Using mBEEF in VASP, we look for the shear strain between [110] and [001] at which NiSi2 (fluorite) reaches a Fermi velocity of 6.29 ×10⁵ m/s, allowing a deviation of 0.02 ×10⁵ m/s. It is worth keeping in mind that the runs are limited to a fixed set of settings, namely 0, +2.25, +4.5 and +6.75 %.

A first calculation at 0 % yields 6.74 ×10⁵ m/s.

Since the first run, made at the end of the range, gave a value that was too high, every setting that could lower it lies on the same side. We take +2.25 % next and find 6.59 ×10⁵ m/s.

The linear estimate from the last two runs is about +6.7 %. The nearest available setting is +6.75 %, and there the value is 6.28 ×10⁵ m/s.

The result therefore meets the target of 6.29 ×10⁵ m/s within the tolerance, and we end the search.

All of the runs discussed so far are collected in the following table in the order they were carried out.

| strain (%) | mean Fermi velocity (×10⁵ m/s) |
|---|---|
| 0 | 6.74 |
| 2.25 | 6.59 |
| 6.75 | 6.28 |